At which strain along [010] under uniaxial stress does the density of WMoSe4 (C2/m) reach 8.33 g/cm³, within 0.01 g/cm³? We answer this with CHGNet 0.3.0+D3(BJ) calculations in the chgnet package. Calculations can be done at -4.5, -3, -1.5 and 0 % only, which sets the resolution of the answer.

Starting from -4.5 %, the calculation returns 8.38 g/cm³.

The value so far is too high. Since stretching a crystal usually lowers its density, the next run moves to -1.5 %. It gives 8.33 g/cm³. That meets the target of 8.33 g/cm³ within the tolerance. The search ends after two runs.